InAs (wurtzite): thickness of a film with (10-10) faces required for a target minimum direct gap

The aim is the thickness of a film with (10-10) faces that brings the minimum direct gap of InAs (wurtzite) to 0.9 eV, within 0.1 eV. Calculations with HSE06 in VASP answer this. Structural relaxation was carried out beforehand with PBE. The accessible settings are limited to 3.8, 7.5, 11.3 and 15.1 Å.

The first run, at 11.3 Å, gives 1.1 eV.

The value is too high. Since a single run gives no direction, a second run follows at 15.1 Å, giving 0.9 eV. The target of 0.9 eV is thus met within tolerance, after two runs.